In this search, the setting that changes is the strain along [1-100] under uniaxial stress, and the goal is a density of 7.84 g/cm³ for BiSbTe (P3m1), within 0.01 g/cm³. All runs use PBEsol in GPAW. Only the following settings can be computed: 0, +1.5, +3 and +4.5 %.

A first calculation at 0 % yields 7.87 g/cm³.

With the current result too high, physics offers a clear hint: stretching a crystal usually lowers its density. Following that hint, the search moves to +1.5 %, which gives 7.85 g/cm³. This result is within the tolerance, which brings the search to an end.